What number of layers gives MoS2 (P6_3/mmc) an ionisation energy of 5.52 eV, within 0.03 eV? LDA calculations in Quantum ESPRESSO provide the answer. All structures had first been relaxed, using r2SCAN+D3(BJ). Calculations are available only at 1, 2, 3 and 5 layers.

The first run, at 1 layer, gives 6.19 eV.

At the first setting, which lies at one end of those available, the value is too high. It follows that the next candidate is 3 layers. This run gives 5.58 eV.

The last step went the right way but not far enough, so the next run is at 5 layers. It gives 5.51 eV.

That is close enough to 5.52 eV. The search needed three runs in all.